# Screening gallium-doped crystals for a wanted substitution energy

Which of these 10 gallium-doped crystals has a substitution energy of 2.010 eV, to within 0.070 eV? We work through them one at a time with r2SCAN in VASP. Before starting, it helps to have the distance to the site's neighbours of each candidate at hand. These values come from earlier calculations:

| candidate | crystal structure | defect | mean distance to neighbours (Å) |
|---|---|---|---|
| PtIr7 | Cmmm | Ga-doped, cell of 32 atoms | 2.72 |
| HfTi3Si8 | Amm2 | Ga-doped, cell of 36 atoms | 2.55 |
| InSnO4 | I-4m2 | Ga-doped, cell of 30 atoms | 1.98 |
| Ru4Si3Ge | R3 | Ga-doped, cell of 32 atoms | 2.74 |
| HgPt3 | Cu3Au type | Ga-doped, cell of 32 atoms | 2.78 |
| AlCuRu | half-Heusler | Ga-doped, cell of 24 atoms | 2.43 |
| Cr3Ge2 | P-6m2 | Ga-doped, cell of 30 atoms | 2.35 |
| Si5Ge7 | P3m1 | Ga-doped, cell of 36 atoms | 2.42 |
| TiAl | P4/mmm | Ga-doped, cell of 32 atoms | 2.83 |
| Ge2SiN4 | spinel | Ga-doped, cell of 28 atoms | 2.04 |

Earlier results for gallium-doped crystals show that those with a larger distance to the site's neighbours mostly have a lower substitution energy. We use this to guide the choice among the candidates.

Our first calculation is for Ga-doped AlCuRu: 0.328 eV. Since we fell short, we look for a smaller distance to the site's neighbours. Ga-doped InSnO4, at 1.98 Å, gives 2.058 eV. This is within the tolerance, so the search ends with this crystal after two runs.